Finding the strain along [0001] under uniaxial stress at which Al2AsP (R3m) reaches a target transverse strain

Find the strain along [0001] under uniaxial stress at which Al2AsP (R3m) has a transverse strain of 0.489 %, within 0.070 %. The runs use PBEsol in VASP 6.6.1. We may compute the crystal at -3, -1.5, +1.5 and +3 % and at no other setting.

A first run at +1.5 % yields -0.313 %. The value is too low. We know that a crystal that is stretched in one direction usually shrinks across it, so -3 % is the setting to try, and it yields 0.683 %. Drawing a straight line through the last two points puts the target near -2.1 %. We run the nearest setting, -1.5 %, and get 0.333 %. Neither -3 % nor -1.5 % is within the tolerance, although 0.489 % lies between their results. Of the two, -1.5 % is closer, with 0.333 %. Straight-line interpolation puts the target at about -2.2 %.

The runs are listed below in the order in which they were made.

\begin{tabular}{lr}
\hline
strain (\%) & transverse strain (\%) \\
\hline
1.5 & -0.313 \\
-3 & 0.683 \\
-1.5 & 0.333 \\
\hline
\end{tabular}